Question: which of 12 crystals that contain aluminium has a Debye temperature of 320.7 K, within 20.0 K? The Debye temperature is calculated for one candidate at a time with PET-OMat-S in UPET 0.3.1. Each candidate's mean atomic mass is already available:

| candidate | structure | mean atomic mass (u) |
|---|---|---|
| AlCo4W | F-43m | 74.43 |
| Ti2Al6CuPt3 | Cmmm | 75.53 |
| Al4CuRh | P4/mmm | 45.73 |
| AlTlAsP | Pmn2_1 | 84.31 |
| Al8CoPtRh4Ru2 | I4mm | 67.73 |
| Al5B2N7 | R3m | 18.18 |
| Al2AsP | Cm | 39.96 |
| AlB3Bi2As2 | Cm | 78.40 |
| AlCuSn | Ima2 | 69.75 |
| La2AlFeO6 | P4/mmm | 45.66 |
| Al4GaN5 | R3m | 24.77 |
| Al3InP2N2 | Pm | 35.72 |

The choice of candidate relies on earlier results for crystals that contain aluminium, in which a higher mean atomic mass mostly came with a lower Debye temperature.

First run on Al3InP2N2: 512.8 K. Since the value is above the target, Al8CoPtRh4Ru2 follows, with its higher mean atomic mass of 67.73 u. It gives 480.6 K. The result is too high. The next candidate is AlTlAsP, with a higher mean atomic mass of 84.31 u. It gives 247.9 K. Straight-line estimate: mean atomic mass 79.12 u. Next: AlB3Bi2As2, at 78.40 u. Result 321.1 K. The target was 320.7 K, and this crystal meets it. Search stopped after four runs.